### Finding the pressure that gives CuBSe2 (I-42d) a chosen volume per atom

At which pressure does the volume per atom of CuBSe2 (I-42d) reach 15.725 Å³, within 0.080 Å³? Calculations with PBEsol in VASP answer this. Runs can only be done at 0, 3, 6 and 12 GPa.

The first setting is 0 GPa, and it gives 16.607 Å³. So far the result is too high. It is known that pressure lowers the volume per atom. This points to 6 GPa as the next setting, which gives 15.754 Å³. This result is close enough to the target, so no further run is needed.